Using PBEsol in GPAW 26.7.0, we calculate the minimum direct gap of 10 films that contain nitrogen one after the other until one reaches 0.75 eV within 0.10 eV. Earlier calculations give the mean nearest-neighbour distance of each candidate, as the following table lists.

| candidate | crystal structure | film | mean nearest-neighbour distance (Å) |
|---|---|---|---|
| HfGeN2O(010) | Cc | 12.3 Å | 1.8317 |
| Al5InN6(010) | C2/m | 13.3 Å | 1.9838 |
| Al2PN(11-20) | P3m1 | 5.2 Å | 1.9702 |
| BaCSNCl(010) | P2_1/m | 4.6 Å | 1.9407 |
| Y4InN5(010) | Immm | 9.7 Å | 2.3321 |
| YAlN2(11-20) | R-3m | 4.8 Å | 2.0570 |
| NaNO2(100) | Imm2 | 5.3 Å | 1.5473 |
| AlB2N3(010) | Cc | 12.1 Å | 1.5110 |
| ZrCdN2(10-10) | R-3m | 3.8 Å | 2.1363 |
| SiGeN2O(100) | P2_1 | 9.6 Å | 1.6924 |

The choice of the next candidate follows a trend seen in earlier results for films that contain nitrogen: a larger mean nearest-neighbour distance mostly comes with a smaller minimum direct gap.

We take BaCSNCl(010) first and obtain a minimum direct gap of 4.14 eV. We are above the target and move to Y4InN5(010), whose mean nearest-neighbour distance of 2.3321 Å is larger. This gives 0.81 eV. This crystal matches the target 0.75 eV and ends the search after two runs.